I look for the biaxial strain in the (001) plane that gives SrYCo4C4 (F222) a volume per atom of 11.463 Å³, within 0.020 Å³. Method: PET-OMat-S, run in UPET. The available settings are -3, -2, -1 and 0 %, and nothing in between.

At 0 % the result is 11.595 Å³. I need to correct a value that is too high. Given that stretching a crystal usually gives it more volume, the setting to try is -2 %. It yields 11.409 Å³. Drawing a straight line through the last two results, I expect the target at about -1.4 %. At -1 %, the nearest setting, the result is 11.497 Å³. Neither -2 % nor -1 % is within the tolerance, although the target falls between their results. Closest: -1 %, giving 11.497 Å³. Linear interpolation puts 11.463 Å³ at about -1.4 %.